### Setting the electronic permittivity of MgTe (zinc blende) by varying the share of Te replaced by Se

We ask at which share of Te replaced by Se the electronic permittivity of MgTe (zinc blende) reaches 4.91, within 0.04. We answer this with PBE calculations in VASP 6.6.1. Calculations are available only at 0, 25, 50, 75 and 100 %.

Our first run uses 100 % and returns 4.65.

The opening run, at an extreme setting, returns too low a value. This leaves settings on one side only. With 75 %, the result is 4.91. This agrees with the target within the tolerance, and the search ends.